## Finding the pressure that gives K2TaNbO6 (P4/mmm) a chosen density

The task: find the pressure at which K2TaNbO6 (P4/mmm) has a density of 6.117 g/cm³, within 0.020 g/cm³. We calculate with PBE in VASP. Here the calculation accepts only a few settings, namely 0, 5, 10 and 15 GPa.

A first calculation at 0 GPa gives 5.696 g/cm³. The value so far is too low. Since pressure raises the density, we move to 5 GPa, which gives 5.845 g/cm³.

If we draw a straight line through the last two results, it hits the target near 14.1 GPa. At 15 GPa, the nearest setting, we obtain 6.111 g/cm³. The result matches 6.117 g/cm³ within the tolerance, which ends the search.